Screening crystals of space group P4/mmm that contain tungsten by formation energy

This memo tracks a search through 10 crystals of space group P4/mmm that contain tungsten for a formation energy of -0.238 eV/atom, within 0.040 eV/atom. Each candidate is run separately with PET-OMAD-S in UPET.

Earlier calculations give the following mean nearest-neighbour distance for each candidate.

| candidate | mean nearest-neighbour distance (Å) |
|---|---|
| TaAl6W | 2.69 |
| TaAl2W | 2.75 |
| Ta5W4Mo | 2.77 |
| WMo | 2.72 |
| SrHf2W2S6 | 2.50 |
| CaHf2W2S6 | 2.50 |
| HfWSi2 | 2.66 |
| Ti2PtW | 2.70 |
| ZnPdW6 | 2.77 |
| BaHf2W2S6 | 2.51 |

For crystals of space group P4/mmm that contain tungsten, earlier results point to a trend: the mean nearest-neighbour distance and the formation energy mostly rise together. So a larger mean nearest-neighbour distance suggests a higher formation energy, and we pick accordingly.

1. Our first run is on ZnPdW6, which gives 0.239 eV/atom.
2. Since the value is too high, we try HfWSi2, which has a smaller mean nearest-neighbour distance of 2.66 Å. Result: -0.269 eV/atom.

This crystal fits the requirement, which wraps up the search after two runs.